For Ti8Si5Ge3 (Pm), the strain along [010] under uniaxial stress is varied until the mean nearest-neighbour distance is 2.5957 Å within 0.0004 Å. All runs use PBE in VASP. The available settings are limited to 0, +1, +2 and +3 %.

Starting at +3 % gives 2.6008 Å. The current value is too high. It is known that stretching a crystal usually moves its atoms apart. The next setting is therefore +1 %, giving 2.5955 Å. That is close enough to the target, so the search stops here. Between the runs, 2.5957 Å is reached at about +1.08 % by interpolation.